For YAl3N4 (Cmmm), a band gap of 0.71 eV is targeted, with a tolerance of 0.09 eV. The share of Al replaced by In is varied, and each setting is calculated with PW91 in SIESTA 5.4.2. Only the settings 0, 33.3, 66.7 and 100 % are accessible in the calculations.

The search begins at 100 %, which gives 0.00 eV. The first run was made at an extreme setting. Its result was too low. This left only the settings on one side as candidates. The next choice was 33.3 %, which gave 0.77 eV. The result meets the target of 0.71 eV within the tolerance. No further run is needed, and the search ends after two runs. The setting for exactly 0.71 eV, interpolated between the runs, is about 38.5 %.